## Search over shear strain between [100] and [001] for a chosen minimum direct gap of Ba3HfTi2O9 (P4/mmm)

Runs with PBEsol in VASP 6.6.1 are used to find the shear strain between [100] and [001] at which Ba3HfTi2O9 (P4/mmm) reaches a minimum direct gap of 1.65 eV. A deviation of up to 0.01 eV is accepted. Calculations are available only at 0, +2.25, +4.5 and +6.75 %.

Run 1 is at 0 % and gives 1.91 eV. The first run used an extreme setting. Its value was too high. Only settings on one side remain. The next run uses +4.5 %. It gives 1.76 eV. A linear estimate gives about +7.8 %. The run is made at +6.75 %, as close as the settings allow. The result is 1.65 eV. This is within the tolerance. The search ends here.